Goal: a formation energy of -2.5595 eV/atom, within 0.0900 eV/atom, among 10 crystals that contain tin. One candidate per run, calculated with MACE-MPA-0 in MACE. Each candidate's mean nearest-neighbour distance, as obtained in earlier calculations, is given here.

| candidate | structure | mean nearest-neighbour distance (Å) |
|---|---|---|
| Sn4Se3S5 | R3m | 2.636 |
| SnPb3S4 | P4/mmm | 2.962 |
| Ga4SnO8 | C2/m | 1.909 |
| NaSn3 | Cu3Au type | 3.350 |
| NiCu2Ag3Sn2 | R3m | 2.730 |
| MgSn3S4 | R-3m | 2.831 |
| MgTiGeSnO6 | R3 | 2.014 |
| MgSnO3 | R32 | 2.061 |
| Ru2SnPbO6 | P4/mmm | 2.156 |
| Ca2TaSnO6 | P4/mmm | 2.170 |

The choice is guided by earlier results for crystals that contain tin: a larger mean nearest-neighbour distance there mostly comes with a higher formation energy.

First, NaSn3 is calculated. Its formation energy is -0.1136 eV/atom. The result lies above the target, so the search moves to a smaller mean nearest-neighbour distance. Ca2TaSnO6, at 2.170 Å, gives -2.5757 eV/atom. With this crystal the target -2.5595 eV/atom is met, and the search ends after two runs.